Finding the right pressure for the density of InAgSi2O6 (I-42m)

The density of InAgSi2O6 (I-42m) should come to 6.645 g/cm³, within 0.020 g/cm³. The question is which pressure achieves this, and PBE calculations in GPAW 26.7.0 settle it. The calculations could be run only at 0, 4, 8 and 12 GPa.

A first run at 0 GPa returns 6.530 g/cm³.

So far the value is too low. Physics tells us that pressure raises the density. That points the search toward 4 GPa. The run there gives 6.647 g/cm³.

That does it. The run at 4 GPa gives 6.647 g/cm³, and the target is reached after two runs.